## Screening crystals of space group P2_1/c that contain oxygen for a specified band gap

Among 8 crystals of space group P2_1/c that contain oxygen, we seek a band gap of 5.43 eV, allowing a deviation of 0.06 eV. Calculations with PBE in GPAW proceed one candidate at a time. All structures enter these calculations after a prior relaxation with r2SCAN.

We know the mean atomic mass of all candidates in advance, as the table below shows.

```
candidate	mean atomic mass (u)
PbSe2O5	55.64
LuYAl2O6	41.38
Bi2O3	93.19
SiS2O6	20.91
TaNO	70.32
LaYAl2O6	37.78
Ba2TaBiO6	76.06
GeS2O6	25.86
```

The choice of the next candidate follows a trend seen in earlier results for crystals of space group P2_1/c that contain oxygen: a higher mean atomic mass mostly comes with a smaller band gap. We begin with Bi2O3, which gives 2.31 eV. We are below the target and move to LuYAl2O6, whose mean atomic mass of 41.38 u is lower. This gives 2.94 eV. Since the result falls short of the target, the next candidate has a lower mean atomic mass. We take SiS2O6 (20.91 u) and find 5.40 eV. The crystal therefore satisfies the condition, and the search stops here.